We are looking among 11 crystals of space group P4_322 for one with a lattice parameter a of 6.28 Å, give or take 0.01 Å. Candidates are calculated one by one with PBE+U in VASP.

For reference, the known values of mean atomic mass are:

```
candidate  mean atomic mass (u)
NaTaCoO4                     47
LiNbCoO4                     32
NbNiAgO4                     46
Li2MnF4                      21
NaTaFeO4                     46
LiNbMnO4                     31
TaMnCuO4                     52
VZnCdO4                      42
LiFeWO4                      44
LiVSbO4                      35
NaMnRuO4                     35
```

Among crystals of space group P4_322, those with a higher mean atomic mass mostly have a larger lattice parameter a as well, judging by earlier results. That shapes which candidate we try.

Starting with NaTaCoO4, we get a lattice parameter a of 6.36 Å.

That is too high, so we move to a crystal with a lower mean atomic mass: VZnCdO4, at 42 u. It gives 6.28 Å.

So this is the one, and the search ends here.